Using SevenNet-l3i5 in SevenNet, we search for the biaxial strain in the (0001) plane at which the mean nearest-neighbour distance of Ni3Pd3Si2Ge (P-6) equals 2.4042 Å, give or take 0.0004 Å. Since calculations could be done at 0, +0.5, +1 and +1.5 % only, the question must be answered among these values.

At 0 %, the starting point, the result is 2.4012 Å. With the value too low, the relevant fact is that stretching a crystal usually moves its atoms apart. Accordingly the next run uses +1 %, giving 2.4067 Å.

The linear estimate from the last two runs is about +0.55 %. The nearest setting we can use is +0.5 %, giving 2.4040 Å. That is close enough to 2.4042 Å, and the search stops after three runs.